Calculations with EAM in LAMMPS 22 Jul 2025 are used to answer one question: at which share of Co replaced by Ni does Fe3Co5 (Amm2) reach a lattice parameter c of 8.681 Å, within 0.001 Å? Only a fixed set of settings can be run: 0, 20, 60, 80 and 100 %.

We start at 60 %. The result is 8.686 Å. The result is too high, but one point alone does not show the direction. A second run at 0 % gives 8.722 Å. The last step went the wrong way. The next run is on the other side, at 80 %, and gives 8.685 Å. We moved in the right direction, but not far enough. So we continue to 100 %, which gives 8.678 Å. The search ends without a match. The results for 80 % and 100 % bracket 8.681 Å, yet neither falls within the tolerance. We keep 100 % as the closest, at 8.678 Å. A linear estimate places the target near 91 %.